We wish to identify which of 15 crystals of space group P3m1 comes within 4 GPa of an elastic constant C11 of 119 GPa. Each candidate is calculated separately in the unnamed code with PBE+D3(BJ). Before we begin, it is helpful to see the mean nearest-neighbour distance of each candidate. The values in the table come from earlier calculations.

```
candidate   mean nearest-neighbour distance (Å)
Sn2SeS3                                  2.6124
Sb2TeSe                                  2.9450
In4Se3S                                  2.6287
MgCdPI                                   2.5596
ReSeS                                    2.4502
PtSnS4                                   2.4839
Nb2W2Se7S                                2.5429
Ge2Se3S                                  2.5261
Bi2TeSe                                  3.0290
Ga2Tl2Se3S                               2.5727
Sn2Se3S                                  2.6862
Ge3SeS5                                  2.4360
In2SeS                                   2.5971
Ti2Se3S                                  2.4955
Zr2SeS3                                  2.5771
```

To choose among the candidates, we can draw on earlier results for crystals of space group P3m1. In these, crystals with a larger mean nearest-neighbour distance mostly have a lower elastic constant C11.

To begin with, we calculate Sb2TeSe and find an elastic constant C11 of 92 GPa. Since the value is too low, the next candidate should have a smaller mean nearest-neighbour distance. We take In4Se3S (2.6287 Å) and find 65 GPa. Here the rule of thumb fails: the result for In4Se3S is further from the target. The mean nearest-neighbour distance is a useful guide, but not a complete one. We are below the target, so we look for a smaller mean nearest-neighbour distance. The choice falls on Ge3SeS5, with 2.4360 Å, which gives 136 GPa. From a straight line through the last two results we estimate a mean nearest-neighbour distance of about 2.4821 Å. The best match among the remaining crystals is PtSnS4 (2.4839 Å), for which we find 157 GPa. Against our expectation, PtSnS4 takes us further from the target. Evidently the mean nearest-neighbour distance does not determine the result on its own. We are above the target, so we look for a larger mean nearest-neighbour distance. The choice falls on In2SeS, with 2.5971 Å, which gives 68 GPa. A linear estimate from the last two results suggests a mean nearest-neighbour distance of roughly 2.5322 Å. Among those left, Ge2Se3S is the nearest, at 2.5261 Å. Its result is 118 GPa. This crystal meets the target within the tolerance, which concludes the search.